### Search over biaxial strain in the (001) plane for a target band gap of SiGe2SnO8 (P2/m)

The aim was to find the biaxial strain in the (001) plane at which the band gap of SiGe2SnO8 (P2/m) reached 3.456 eV, within 0.010 eV. This was determined by calculations with HSE06@PBE in GPAW. Before these calculations, the structures were relaxed with PBEsol. No settings other than -1, -0.5, 0, +0.5 and +1 % could be used for the runs.

The search began at 0 %, where the result was 3.594 eV. This was higher than the target. A single result did not show in which direction to move, so the calculation was repeated at -1 %, which gave 3.746 eV. A straight line through the last two results reached the target at about +0.91 %. The nearest available setting was +1 %, which gave 3.454 eV. As this was within the tolerance, the search stopped at that point.